# Selecting a crystal from crystals of space group R-3m by its maximum zone-centre phonon frequency without LO shift

Among 11 crystals of space group R-3m, I look for one whose maximum zone-centre phonon frequency without LO shift is 677.00 cm⁻¹ within 20.00 cm⁻¹. Each candidate gets its own PBEsol calculation in the unnamed plane-wave code.

The table gives the bulk modulus of each candidate, taken from earlier calculations.

```
candidate	bulk modulus (GPa)
YTaC2	224.9
ScGaN2	218.1
TiAlC2	227.6
Ta2Al3Cu	172.5
Zn3In2	50.9
Al2PN	150.6
MgSn3C4N8	70.7
AgAu4	163.7
Ti3N2	214.8
BaHfAs2	70.1
HfZn3Ga3	88.6
```

For crystals of space group R-3m, earlier results link a higher bulk modulus to a higher maximum zone-centre phonon frequency without LO shift in most cases. I pick candidates with this in mind.

I start with AgAu4, which gives 166.59 cm⁻¹. That is too low, so I take a crystal with a higher bulk modulus next: TiAlC2, whose bulk modulus is 227.6 GPa. It gives 685.70 cm⁻¹. The result lies within the tolerance, so this crystal is the one sought.